WS3 (P-42_1m): density against pressure

Which pressure brings the density of WS3 (P-42_1m) to 4.3 g/cm³? We accept results within 0.1 g/cm³. Each run is done with CP2K 2026.2 at the optB88-vdW level. Only the settings 0, 0.5, 1 and 2 GPa are available for runs.

At 0 GPa, the first calculation gives 3.7 g/cm³. The search stands at a value that is too low. It is known that pressure raises the density. Following that, the next setting is 1 GPa. It gives 4.0 g/cm³. Drawing a straight line through the last two results gives about 2.00 GPa. The next run is at 2 GPa, the nearest option. The result is 4.3 g/cm³. The result falls within the tolerance. The search is done, with three runs in total.